Using LDA in ABINIT, I search for the biaxial strain in the (0001) plane at which the minimum direct gap of GaBP2 (R3m) equals 1.054 eV, within 0.010 eV. Before these calculations, I relaxed the crystal structures with PBE+D3(BJ). I can only run the calculation at the following settings: 0, +1, +2 and +3 %.

The first run, at +3 %, gives 0.971 eV. My first run used a setting at the end of the range, and its value came out too low. Only settings on one side remain, so I try +2 % next, which gives 1.050 eV. This is within the tolerance, so the search ends here.